Using PBE in CP2K, the band gap was computed candidate by candidate to find, among 12 crystals that contain indium, one at 0.56 eV within 0.10 eV. Prior to these calculations, the structures were relaxed with PBEsol.

For all candidates, the mean atomic mass was available beforehand and is listed below.

\begin{tabular}{lr}
\hline
candidate & mean atomic mass (u) \\
\hline
TaInSe2 (P-6m2) & 113 \\
LiInPb2O6 (Pmm2) & 63 \\
InOF (R-3m) & 50 \\
InCuSn2P4 (I-4) & 67 \\
ScInCu2O4 (P312) & 44 \\
Ga2InSb2As (P3m1) & 95 \\
TaInO4 (I4\_1/amd) & 60 \\
Al2InAs3 (P3m1) & 66 \\
Sc6InB2Sb (P4/mmm) & 53 \\
GaInSb2 (Pmmn) & 107 \\
Sc3InSi4O14 (C2) & 27 \\
In2Ni6CuAu3 (Pmm2) & 103 \\
\hline
\end{tabular}

For crystals that contain indium, earlier results indicated that the band gap was mostly smaller when the mean atomic mass was higher. The choice of candidates followed this trend.

We began with Al2InAs3, which gave 0.83 eV. As the result was too high, Ga2InSb2As followed, with a higher mean atomic mass of 95 u. It gave 0.00 eV. A linear estimate from the last two results indicated a mean atomic mass of about 75 u. The nearest remaining candidate, InCuSn2P4 (67 u), yielded 0.27 eV. The search terminated after three runs without identifying the wanted crystal. Its mean atomic mass was constrained by the results and the guiding rule to lie between 66 u and 67 u, yet the untried candidates all lay outside this range. The result closest to it was 0.83 eV, obtained for Al2InAs3.